Calculations with PET-OMat-S in UPET are used to search 13 crystals of the NiAs type that contain selenium for one with a lattice parameter c of 6.030 Å, within 0.100 Å. Only one candidate is calculated at a time.

The following table gives the known mean atomic mass of every candidate.

```json
[
  {"candidate": "ZrSe", "mean atomic mass (u)": 85.10},
  {"candidate": "BiSe", "mean atomic mass (u)": 143.98},
  {"candidate": "MgSe", "mean atomic mass (u)": 51.64},
  {"candidate": "BeSe", "mean atomic mass (u)": 43.99},
  {"candidate": "ScSe", "mean atomic mass (u)": 61.96},
  {"candidate": "TiSe", "mean atomic mass (u)": 63.42},
  {"candidate": "NiSe", "mean atomic mass (u)": 68.83},
  {"candidate": "CoSe", "mean atomic mass (u)": 68.95},
  {"candidate": "HfSe", "mean atomic mass (u)": 128.73},
  {"candidate": "CdSe", "mean atomic mass (u)": 95.69},
  {"candidate": "ZnSe", "mean atomic mass (u)": 72.18},
  {"candidate": "PdSe", "mean atomic mass (u)": 92.70},
  {"candidate": "InSe", "mean atomic mass (u)": 96.90}
]
```

Among crystals of the NiAs type that contain selenium, a higher mean atomic mass has mostly been found to go with a larger lattice parameter c. The choice of candidates is guided accordingly.

For BeSe, taken first, the lattice parameter c comes out as 5.548 Å.

Since the result falls short of the target, the next candidate should have a higher mean atomic mass. TiSe is chosen (63.42 u), and 6.736 Å is obtained.

If the last two results are joined by a straight line, the target corresponds to a mean atomic mass of roughly 51.87 u. Among those not yet calculated, MgSe (51.64 u) is nearest, and the result is 6.461 Å.

On the basis of the results obtained and the rule used to guide the search, the required crystal is expected to have a mean atomic mass between 43.99 u and 51.64 u. None of the candidates not yet calculated falls within this interval. The closest value found is that of MgSe, 6.461 Å, and the search is therefore ended after three runs.